Among 13 crystals of space group Pmma, one with a formation energy of -0.80 eV/atom within 0.10 eV/atom is sought. Each candidate is calculated separately using r2SCAN in VASP.

Each candidate is listed below with its known mean atomic mass.

\begin{tabular}{lr}
\hline
candidate & mean atomic mass (u) \\
\hline
CoNiSn2 & 89 \\
TaMoN2 & 76 \\
SnSiO4 & 35 \\
BaCuO2 & 58 \\
ScAl2GaO6 & 26 \\
NbRh & 98 \\
IrW & 188 \\
AgW & 146 \\
SrCaSn2O6 & 46 \\
PtW & 189 \\
NbMoN2 & 54 \\
AgHgSI & 117 \\
RhW & 143 \\
\hline
\end{tabular}

The choice was guided by earlier results for crystals of space group Pmma, in which a higher mean atomic mass mostly comes with a higher formation energy.

1. The first candidate is NbRh, with a formation energy of -0.43 eV/atom.
2. Too high a value calls for a lower mean atomic mass. The next candidate, CoNiSn2 with 89 u, gives -0.07 eV/atom.
3. The result for CoNiSn2 moved away from the target, against the rule of thumb. The mean atomic mass therefore does not determine the result alone. Since the value is too high, the next candidate should have a lower mean atomic mass. NbMoN2 (54 u) is chosen and gives -0.87 eV/atom.

This crystal is therefore the one that was looked for.